The target is a band gap of 2.6 eV ± 0.1 eV. Among 11 crystals of space group I-4, candidates are calculated one by one using LDA (SIESTA). Earlier calculations give the volume per atom of each candidate:

| candidate | volume per atom (Å³) |
|---|---|
| MgCd2HgTe4 | 33.223 |
| ZrHfTi2O8 | 10.293 |
| LiAl2AgTe4 | 28.999 |
| Mg4ZrGeO8 | 12.572 |
| SrMo2PbO8 | 14.010 |
| In2CuAgS4 | 21.821 |
| In2CdTe4 | 33.406 |
| ZnGa2Se4 | 22.814 |
| Al2CdTe4 | 30.813 |
| Ga2CdTe4 | 30.574 |
| Hf2SiGeO8 | 9.695 |

Earlier results for crystals of space group I-4 show that a larger volume per atom mostly accompanies a smaller band gap. This trend guides the choice of candidates.

The first calculation, for MgCd2HgTe4, yields 0.8 eV. The result is too low. Next is a crystal with a smaller volume per atom: In2CuAgS4, with 21.821 Å³. It gives 0.2 eV. Contrary to the rule, the result for In2CuAgS4 is further from the target. Volume per atom therefore does not fully control the result. Since the value is below the target, the search moves to a smaller volume per atom. Hf2SiGeO8, at 9.695 Å³, yields 4.4 eV. From a linear fit to the last two results, the target corresponds to a volume per atom near 14.892 Å³. SrMo2PbO8, at 14.010 Å³, is calculated next: 2.6 eV. This is the crystal that was sought, and the search ends.